This section determines the share of Se replaced by S at which the lattice parameter a of SbSeI (Pnma) equals 8.5644 Å to within 0.0100 Å, using SevenNet-0+D3(BJ) calculations in SevenNet. Only the settings 0, 25, 50, 75 and 100 % are accessible to the calculations.

A first calculation at 25 % gives 8.5958 Å. This exceeds the target. To establish which way the value changes, a second run is made at 50 %, with the result 8.5585 Å.

The result is within the tolerance, so the search is complete after two runs. Interpolation between the runs places the setting for exactly 8.5644 Å at about 46.0 %.